The aim is the biaxial strain in the (001) plane at which the density of Sr4V3O10 (I4/mmm) comes to 5.106 g/cm³, within 0.005 g/cm³. The runs use SevenNet-l3i5 in SevenNet. The accessible settings are limited to -1, -0.5, 0, +0.5 and +1 %.

Run one, at 0 %: 5.065 g/cm³. It is known that stretching a crystal usually lowers its density. The value so far is too low, so the search continues with −0.5 %, which yields 5.092 g/cm³. Right direction, not far enough. The run at −1 % gives 5.118 g/cm³. Between −1 % and −0.5 % the result crosses 5.106 g/cm³, yet neither setting falls within tolerance. The nearer of the two is −1 %, giving 5.118 g/cm³. Interpolating linearly between them gives about −0.77 % for the target.